I looked for a crystal among 15 films that contain nitrogen with an electron affinity of 1.5 eV, within 0.1 eV, calculating the electron affinity for one candidate at a time with LDA in GPAW. All calculations used structures that had previously been relaxed with PBE.

From earlier calculations, I have the following values of band gap for the candidates.

```
candidate            crystal structure                     film  band gap (eV)
Si2N2O(010)                     Cmc2_1                   11.1 Å          3.069
Ga2In2SbAsN2(11-20)                  –   7 Å, Sb at the surface          0.205
BN(10-10)                     wurtzite                    4.4 Å          4.471
AlGaAsN(11-20)                    P3m1                    3.6 Å          2.110
InAlN2(11-20)                      R3m                   10.0 Å          0.796
Ga3As2N(100)                      Imm2                    7.6 Å          1.128
ScInN2(001)                          –   9 Å, In at the surface          0.302
AlN(110)                   zinc blende                    9.3 Å          2.589
GaInN2(010)                     Pmc2_1                    5.9 Å          0.881
CaCN2(11-20)                      R-3m                    9.3 Å          2.741
Ga2In2AsPN2(11-20)                   –    7 Å, P at the surface          0.210
YSc2InN4(110)                        –  10 Å, In at the surface          0.368
YSc2AlN4(110)                        –  10 Å, Al at the surface          0.329
TiHgN2(11-20)                     P3m1                    5.1 Å          1.298
YScInN3(110)                         –   10 Å, Y at the surface          0.691
```

To choose among the candidates, I relied on earlier results for films that contain nitrogen: in these, the electron affinity is mostly smaller where the band gap is larger.

The electron affinity of Ga2In2AsPN2(11-20), the first candidate, is 4.6 eV. Because this is too high, I picked BN(10-10) next, with a larger band gap (4.471 eV). The calculation yields 1.6 eV. With this result, the crystal meets the target value 1.5 eV, and no further candidates were needed.